Goal: a mean nearest-neighbour distance of 1.8333 Å for WMoO6 (P4/n), within 0.0005 Å, by choosing the strain along [100] under uniaxial stress. Method: PET-OMat-S, run in UPET. Only the settings -2, -1, 0, +1 and +2 % are open to us.

The first run, at 0 %, gives 1.8379 Å. So far the value is too high. We know that stretching a crystal usually moves its atoms apart. The search therefore moves to −2 %. The result is 1.8335 Å. This falls within the tolerance. No further runs are needed.